# Search over strain along [010] under uniaxial stress for a chosen density of WMo (Amm2)

For WMo (Amm2) I look for the strain along [010] under uniaxial stress that brings the density to 15.047 g/cm³, give or take 0.010 g/cm³, using PBEsol in VASP 6.6.1. The settings available to me are -1.5, -0.75, 0, +0.75 and +1.5 %, and no others.

I start at 0 %, which gives 14.949 g/cm³. Stretching a crystal usually lowers its density. With the current value too low, that points me to -0.75 %, and the run there gives 15.000 g/cm³. Taking the last two points as a straight line puts the target at roughly -1.44 %, so I go to -1.5 %, the nearest setting. It gives 15.050 g/cm³. This is close enough to 15.047 g/cm³, and the search ends.